At which share of Sb replaced by As does the mean nearest-neighbour distance of Al2Ga2InSb5 (Cm) come to 2.706 Å, within 0.010 Å? I used PBE calculations in GPAW to find out. The answer has to come from runs at 0, 20, 60, 80 and 100 %, as I cannot run at any other setting.

A first calculation at 20 % gives 2.634 Å. Since the result is too low and one run cannot show the direction, I ran a second calculation at 0 %. The result is 2.703 Å. With this result the search is finished, after two runs in total.